Finding the strain along [0001] under uniaxial stress at which CdZnS2 (P3m1) reaches a target mean nearest-neighbour distance

For CdZnS2 (P3m1), we searched for the strain along [0001] under uniaxial stress yielding a mean nearest-neighbour distance of 2.3600 Å within 0.0006 Å, with each run calculated at the LDA level in SIESTA. Runs can be carried out only at -3.6, -2.4, -1.2 and 0 %, with no intermediate settings.

The search starts at 0 % with a result of 2.3641 Å. So far the value is too high. It is known that stretching a crystal usually moves its atoms apart, and the search therefore continues with -2.4 %, for which we obtain 2.3559 Å. The linear estimate based on the last two runs is about -1.2 %, and the closest setting that can be used, -1.2 %, gives 2.3598 Å. With this result inside the tolerance, the search stops, having taken three runs in total.